## Locating the biaxial strain in the (001) plane at which GaAlN2 (P-4m2) attains a given volume per atom

The aim here is to find the biaxial strain in the (001) plane for which GaAlN2 (P-4m2) has a volume per atom of 11.123 Å³, within 0.010 Å³, using PBEsol calculations in VASP. Runs are limited to 0, +0.8, +1.6 and +2.4 %, and no intermediate settings are available.

A first calculation is made at 0 % and gives 10.915 Å³.
Physically, stretching a crystal usually gives it more volume. As the value so far is too low, the next run was made with +0.8 %, which yields 10.990 Å³.
From the last two runs, a linear estimate puts the target at roughly +2.22 %. The run at +2.4 %, the nearest available setting, gives 11.126 Å³.
This agrees with the target of 11.123 Å³ within the tolerance, and the search ends after three runs.